The task was to find which of 10 crystals of space group P4/mmm that contain oxygen had a density of 6.07 g/cm³, within 0.10 g/cm³. The density was calculated with SevenNet-l3i5 in SevenNet for one candidate at a time.

For all candidates, the mean atomic mass was available in advance, as listed in the following table.

| candidate | mean atomic mass (u) |
|---|---|
| LiLaTa2O6 | 60.37 |
| Zr3HfO8 | 48.35 |
| NaLaTa2O6 | 61.98 |
| KLaTa2O6 | 63.59 |
| KZr2BiO6 | 52.65 |
| Ba2ZrHfO6 | 64.04 |
| Ca3MgO4 | 26.07 |
| BaZrAl2O6 | 37.85 |
| DyBi2BrO4 | 90.55 |
| Sr2Fe2O5 | 40.77 |

For crystals of space group P4/mmm that contain oxygen, earlier results had shown that the mean atomic mass and the density mostly rose together, with a higher mean atomic mass giving a higher density. We relied on this when choosing.

1. First, BaZrAl2O6 was calculated, giving a density of 5.84 g/cm³.
2. The value fell short of the target, so the search turned to a crystal with a higher mean atomic mass, Sr2Fe2O5 at 40.77 u. The result was 5.10 g/cm³.
3. Against expectation from the rule of thumb, the value for Sr2Fe2O5 moved away from the target, so other factors besides mean atomic mass played a part. The search was continued. Because the last result was too low, KZr2BiO6, with a higher mean atomic mass of 52.65 u, was calculated next and gave 6.01 g/cm³.

This was the crystal in question, found after three runs.